Here we have 12 crystals of space group P2, and we want the one whose band gap is 2.719 eV, within 0.100 eV. We'll compute band gap candidate by candidate with PBE in CP2K 2026.2. Here is the formation energy of each candidate, from earlier calculations:

| candidate | formation energy (eV/atom) |
|---|---|
| Ta4SbAs3O16 | −2.126 |
| HfTi2VS8 | −1.117 |
| HfSiGeTe6 | −0.027 |
| YScTaNbO8 | −3.189 |
| AlCuMo2Se8 | −0.273 |
| Ti2Al5Ni | −0.236 |
| HfSiGePbO8 | −1.970 |
| ZnCdW2O8 | −1.921 |
| GeSnO4 | −1.313 |
| SiGeSnPbO8 | −1.427 |
| TaAl2SbO8 | −2.387 |
| Ti2Al5Ag | −0.148 |

Here's a helpful pattern: among crystals of space group P2, the formation energy and the band gap tend to move in opposite directions. A higher formation energy mostly means a smaller band gap. Starting with YScTaNbO8, the result is 3.621 eV. Too high. Next is Ta4SbAs3O16, whose formation energy is higher at −2.126 eV/atom, and it gives 2.783 eV. This one meets the target of 2.719 eV within the tolerance, which makes it the crystal we were after.